## Search among films that contain zinc for a wanted ionisation energy

Target ionisation energy 7.095 eV, tolerance 0.100 eV, among 10 films that contain zinc. Calculations one candidate at a time, HSE06@PBE in GPAW. Geometries come from an earlier relaxation with PBEsol. Earlier calculations give the following band gap for the candidates.

| candidate | crystal structure | film | band gap (eV) |
|---|---|---|---|
| Zn3Te2S(11-20) | P3m1 | 6.2 Å | 2.5 |
| Na2ZnGeO4(010) | C222_1 | 7.7 Å | 3.9 |
| CaMg3Zn2O6(10-10) | – | 10 Å, Ca at the surface | 2.1 |
| MgZnO2(11-20) | P3m1 | 8.2 Å | 3.9 |
| ZnS(11-20) | P6_3mc | 3.8 Å | 4.2 |
| Zn2TeS(11-20) | R3m | 4.0 Å | 3.6 |
| MgZnHF3(110) | Cmcm | 13.5 Å | 7.1 |
| ZnCdSe2(11-20) | R3m | 4.1 Å | 3.0 |
| ZnF2(110) | rutile | 13.3 Å | 5.5 |
| Zn2Cd2TeS3(11-20) | – | 8 Å, Te at the surface | 3.1 |

Guide for the search: in films that contain zinc, earlier results pair a larger band gap mostly with a higher ionisation energy.

1. Starting with Na2ZnGeO4(010), the ionisation energy comes out as 6.203 eV.
2. A larger band gap should raise the result. Candidate ZnS(11-20) (4.2 eV) gives 7.038 eV.

The target was 7.095 eV, and this crystal meets it. Search stopped after two runs.